At which biaxial strain in the (001) plane does the mean nearest-neighbour distance of SiO2 (C2/c) reach 1.595 Å, within 0.001 Å? This is determined by calculations with BKS in LAMMPS. Calculations can be carried out at 0, +0.75, +1.5 and +2.25 % and at no other settings.

Starting at +1.5 %, a value of 1.600 Å is found. Because stretching a crystal usually moves its atoms apart, and the value obtained so far is too high, the search was moved to 0 %. This run gave 1.595 Å. The value is within the tolerance, and the search was stopped here, after two runs.